We ask which of 15 crystals that contain yttrium has a Debye temperature of 343.60 K, within 20.00 K. The Debye temperature is calculated with PET-OMat-S in UPET 0.3.1, one candidate at a time.

Earlier calculations give the volume per atom of each candidate, as listed in the following table.

| candidate | structure | volume per atom (Å³) |
|---|---|---|
| Lu5Y2GaN8 | P4/mmm | 13.44 |
| YSc2Ga2InN6 | Cm | 11.89 |
| LuYFe4 | F-43m | 15.40 |
| YRh3B | Pm-3m | 14.79 |
| GdYP2 | R-3m | 23.23 |
| Y4InN5 | Immm | 14.43 |
| YGaInP3 | C2/m | 20.75 |
| YSe | rock salt | 24.00 |
| Y3TiN4 | Cmmm | 13.26 |
| Y2Sc5InN8 | Pm | 12.52 |
| Y3In4N7 | C2/m | 13.76 |
| Y3VO6 | P-62m | 17.29 |
| GdYSb2 | R-3m | 30.39 |
| Y2Sc4GaN7 | R3m | 12.17 |
| YZn2InSi2N6 | P1 | 12.41 |

Earlier results for crystals that contain yttrium show that those with a larger volume per atom mostly have a lower Debye temperature. This trend guides the choice among the candidates. Starting with Lu5Y2GaN8, we obtain a Debye temperature of 497.45 K. Since the value is too high, we move to a crystal with a larger volume per atom, namely Y3VO6 at 17.29 Å³. Its result is 343.97 K. This crystal is therefore the one being looked for, and the search stops.